Goal: the isotropic strain at which the pressure of C (diamond) reaches −11.5 GPa, within 2.0 GPa. Calculations use PBE in the unnamed plane-wave code. The choice is limited to -3, -2.5, -2, -1, -0.5, +1, +1.5, +2, +2.5 and +3 %. Runs at other settings are not possible.

First setting −1 %. The value comes out as 13.8 GPa.

Current value: too high. Since compressing the lattice raises the pressure, the search moves toward −0.5 %. The run at −0.5 % gives 6.7 GPa.

Drawing a straight line through the two latest runs points to about +0.78 %. So the next run is at +1 %, which gives −12.2 GPa.

The target was −11.5 GPa. This result is within the tolerance. No further runs are needed.